## Looking through crystals of space group Cc to match a required formation energy

This search looked for a crystal among 12 crystals of space group Cc with a formation energy of −1.67 eV/atom, within 0.09 eV/atom. The formation energy was computed one candidate at a time, with PBE in CP2K.

The known mean atomic mass of the candidates is listed in the next table.

```json
[
  {"candidate": "PdPt3Si2Ge2", "mean atomic mass (u)": 112},
  {"candidate": "AlCuSeS", "mean atomic mass (u)": 50},
  {"candidate": "AlAgTeSe", "mean atomic mass (u)": 85},
  {"candidate": "YPd3I2N2", "mean atomic mass (u)": 86},
  {"candidate": "NbVO5", "mean atomic mass (u)": 32},
  {"candidate": "ScInTe3", "mean atomic mass (u)": 109},
  {"candidate": "ZrTiN2O", "mean atomic mass (u)": 37},
  {"candidate": "GaSbTe3", "mean atomic mass (u)": 115},
  {"candidate": "ScAlInN3", "mean atomic mass (u)": 38},
  {"candidate": "Au2PbS3", "mean atomic mass (u)": 116},
  {"candidate": "BiSbTe3", "mean atomic mass (u)": 143},
  {"candidate": "Lu4NbAlO10", "mean atomic mass (u)": 61}
]
```

The choice was guided by earlier results for crystals of space group Cc, in which a higher mean atomic mass was mostly found together with a higher formation energy.

1. The search began with AlAgTeSe. Its formation energy came out as −0.49 eV/atom.
2. Since the result was above the target, I moved to a lower mean atomic mass and took ZrTiN2O (37 u). This gave −1.97 eV/atom.
3. The last two results, joined by a straight line, pointed to a mean atomic mass of about 47 u. The next candidate was therefore AlCuSeS, with 50 u, and it gave −0.73 eV/atom.
4. A linear estimate from the last two results placed the target at a mean atomic mass of about 40 u. The nearest candidate left was ScAlInN3 (38 u), which gave −0.97 eV/atom.

In total, four runs were made. Judging from the results and the rule used for the search, the mean atomic mass of the wanted crystal was expected to lie between 37 u and 38 u. None of the remaining candidates had a mean atomic mass in this range, so the search ended there. The closest value had been −1.97 eV/atom, obtained for ZrTiN2O.